## Search for the pressure that gives BaSrZr2O6 (P4/mmm) the wanted density

At which pressure does the density of BaSrZr2O6 (P4/mmm) reach 5.83 g/cm³, within 0.01 g/cm³? This was determined with r2SCAN calculations in VASP. At 0, 1.5, 3, 4.5 and 6 GPa, and at no other setting, runs could be performed.

A value of 5.73 g/cm³ is obtained in the first run, at 0 GPa. Because pressure raises the density, a result that is too low points to 3 GPa as the next setting. That run gives 5.83 g/cm³. Since this is within the tolerance, no further runs are needed, and the search is complete after two runs.